Locating a target maximum atomic spin moment among crystals that contain manganese

Among 11 crystals that contain manganese, one with a maximum atomic spin moment of 1.87 μB to within 0.08 μB is sought. Each candidate in turn is calculated with LDA in FLEUR. The geometries come from an earlier relaxation with PBE.

From earlier calculations, the densities of states near the Fermi level of the candidates are as follows.

| candidate | structure | DOS within 0.2 eV of the Fermi level (states/eV per atom) |
|---|---|---|
| MnCuSe2 | R-3m | 0.344 |
| Mn3Pt | Cu3Au type | 1.454 |
| Mn2NiAu | P4/mmm | 0.777 |
| Mn2ZnCdO4 | P4/mmm | 0.217 |
| MnFeNi3Pd3 | P-4m2 | 0.785 |
| MnNi6Pd | P4/mmm | 1.629 |
| MnCrSe2 | Imm2 | 0.668 |
| MnCo | C2/m | 1.937 |
| MnGaGe | P4/nmm | 0.717 |
| MnPd | R-3m | 0.812 |
| Mn2FeSi | Heusler | 0.929 |

Since earlier results for crystals that contain manganese mostly pair a higher density of states near the Fermi level with a smaller maximum atomic spin moment, the candidates are chosen accordingly. For MnNi6Pd, the first candidate, the calculated maximum atomic spin moment is 2.95 μB. Since the value is too high, MnCo is chosen next for its higher density of states near the Fermi level of 1.937 states/eV per atom. It yields 1.85 μB. With this result the search is complete after two runs, and this crystal is the one sought.